**Searching crystals of three elements for a target maximum zone-centre phonon frequency without LO shift**

Among 15 crystals of three elements, one with a maximum zone-centre phonon frequency without LO shift of 480.3 cm⁻¹, within 20.0 cm⁻¹, is sought. Candidates are calculated one at a time with PET-OMat-S in UPET 0.3.1.

Known for all candidates is the mean atomic mass, listed here:

| candidate | mean atomic mass (u) |
|---|---|
| TiNb2N3 (C2/m) | 45.9 |
| AgNbO3 (cubic perovskite) | 49.8 |
| YSc4N5 (I4/m) | 33.9 |
| NiRuSi (half-Heusler) | 62.6 |
| Al4Ni3Pt (Pm) | 59.9 |
| Hf2W2C3 (R-3m) | 108.7 |
| NiPtW2 (Pmmm) | 155.4 |
| ScTaO4 (I4_1md) | 48.3 |
| Zn3Pt3Sn2 (Pm) | 127.3 |
| Ga2Hg3Pt3 (Pm) | 165.8 |
| In8As3N5 (Pm) | 75.8 |
| AgAu2Bi (P-6m2) | 177.7 |
| Pb2SeS (R-3m) | 131.4 |
| MnFe6Pt (Cmmm) | 73.1 |
| Fe5Co3Ni2 (P4/mmm) | 57.3 |

Among crystals of three elements, a higher mean atomic mass mostly goes with a lower maximum zone-centre phonon frequency without LO shift, according to earlier results. The choice of candidate follows this.

Al4Ni3Pt comes first. Its maximum zone-centre phonon frequency without LO shift is 376.1 cm⁻¹.

That lies below the target. Choosing a lower mean atomic mass leads to YSc4N5, at 33.9 u, which gives 552.8 cm⁻¹.

A straight line through the last two results puts the target at a mean atomic mass of about 44.6 u. Of those left, TiNb2N3 comes nearest (45.9 u), and it gives 597.8 cm⁻¹.

With TiNb2N3, the result moves away from the target despite its mean atomic mass. The rule of thumb is only a guide, and the search continues. Since the value is too high, Fe5Co3Ni2 follows, with its higher mean atomic mass of 57.3 u. The result is 268.3 cm⁻¹.

The last two results, joined by a straight line, suggest a mean atomic mass of about 50.0 u. Among the remaining crystals, AgNbO3 at 49.8 u is closest. It gives 472.0 cm⁻¹.

It is therefore the crystal that was sought, and no further candidates need checking.